# Co5Ge7 (I4mm): setting the density by adjusting the pressure

To find the pressure at which Co5Ge7 (I4mm) has a density of 7.97 g/cm³ (within 0.02 g/cm³), I did a series of PBE runs with the unnamed code. The calculations can only be run at -2, -1, 0, 0.3, 0.7, 1.5, 5 and 7.5 GPa.

To begin with I did a run at 0 GPa and got 7.87 g/cm³. Because pressure raises the density, a value that is too low tells you which side of the range to search. I therefore went to 0.3 GPa and got 7.89 g/cm³. Drawing a straight line through the last two results gives about 1.50 GPa for the target. The closest setting I could use was 1.5 GPa, and there the result was 7.96 g/cm³. That falls within the tolerance, so no further runs were needed.